To find the share of O replaced by S that gives CaIrO3 (Cmcm) a density of 8.0 g/cm³ (within 0.1 g/cm³), I ran a series of PBE calculations in CP2K 2026.2. Runs can be set up at 0, 16.7, 66.7, 83.3 and 100 %, but not at any setting other than these.

A first run at 100 % comes out at 5.8 g/cm³. At an end of the range, the first value was too low. There is nothing further out to try, so the search steps inward to 83.3 %, where the value is 5.9 g/cm³. The last step went the right way but not far enough, so the next run is at 66.7 %, further on. It gives 6.2 g/cm³. That moved in the right direction but not far enough. Going further, to 16.7 %, gives 7.5 g/cm³. The result moved toward the target but did not reach it. A run further along, at 0 %, gives 8.0 g/cm³. This result is close enough to 8.0 g/cm³, and the search ends after five runs.